The target is a maximum zone-centre phonon frequency without LO shift of 498.9 cm⁻¹, with a tolerance of 20.0 cm⁻¹. We compute candidates from 10 crystals of space group P3m1 one after the other, using PBEsol in GPAW 26.7.0. Earlier calculations give the volume per atom for every candidate, as the following table shows.

```
candidate   volume per atom (Å³)
CdPb2Te2Se                  38.7
ZnCdHgSe3                   26.4
MgBeHg2Te4                  31.1
ZnCdHgS3                    23.0
TaVC                        12.2
LuCuIN                      19.5
Si5Sn                       22.2
Zn3BeS4                     18.0
ZnCdHgTe3                   32.0
BaBeSe2                     28.6
```

Among crystals of space group P3m1, a larger volume per atom has mostly gone together with a lower maximum zone-centre phonon frequency without LO shift in earlier results, and the search makes use of this.

1. We begin with CdPb2Te2Se and find 148.0 cm⁻¹.
2. The result lies below the target. We move to a smaller volume per atom and choose ZnCdHgS3 (23.0 Å³), which yields 322.1 cm⁻¹.
3. To raise the result, we pick Zn3BeS4, whose volume per atom is smaller at 18.0 Å³. The calculation gives 581.4 cm⁻¹.
4. A straight line through the two latest results points to a volume per atom near 19.6 Å³. Of the candidates left, LuCuIN (19.5 Å³) fits best. It gives 575.4 cm⁻¹.
5. Too high. Next comes Si5Sn, with a larger volume per atom of 22.2 Å³. We obtain 484.4 cm⁻¹.

That is within the tolerance, so the search has found its crystal.